Selecting among films that contain carbon a crystal with a prescribed ionisation energy

Using PBE in CP2K 2026.2, the ionisation energy is calculated for one candidate after another, in order to find which of 8 films that contain carbon reaches 3.84 eV within 0.20 eV. All calculations use crystal structures that had previously been relaxed with r2SCAN.

The table below lists the band gap of each candidate, as obtained in earlier calculations.

| candidate | crystal structure | film | band gap (eV) |
|---|---|---|---|
| Rb2PtC2(11-20) | P-3m1 | 8.2 Å | 0.4 |
| Na2PdC2(11-20) | P-3m1 | 6.7 Å | 0.5 |
| Ag2CO3(001) | P2_1/m | 9.8 Å | 1.1 |
| Rb2PdC2(11-20) | P-3m1 | 5.3 Å | 0.9 |
| KSrCO3F(11-20) | P-6m2 | 13.1 Å | 3.6 |
| KCSN(010) | Pbcm | 9.9 Å | 4.3 |
| MgC2(001) | I4/mmm | 11.2 Å | 2.4 |
| BaCSNCl(010) | P2_1/m | 4.6 Å | 4.2 |

Among films that contain carbon, a larger band gap has in earlier results mostly gone with a higher ionisation energy, and the search is guided accordingly.

Starting with Rb2PtC2(11-20), the calculated ionisation energy is 2.30 eV. The value is too low. Taking Ag2CO3(001) next, whose band gap is 1.1 eV and thus larger, gives 6.24 eV. A straight line through the last two results puts the target at a band gap of about 0.7 eV. Of the crystals left, Na2PdC2(11-20) comes nearest, with 0.5 eV. It gives 3.96 eV. This crystal is therefore the one sought, and the search ends.